Task: find the biaxial strain in the (110) plane at which LaAs (rock salt) has a volume per atom of 29.16 Å³, give or take 0.03 Å³. Each run uses PBE in GPAW. We can only run the calculations at -1.5, -1, -0.5 and 0 %.

To begin, we take -0.5 %. This yields 29.53 Å³.

The result so far is too high. Physics gives a guide here: stretching a crystal usually gives it more volume. Following it, we choose -1.5 % and obtain 29.15 Å³. The result falls within the tolerance. No further runs are needed.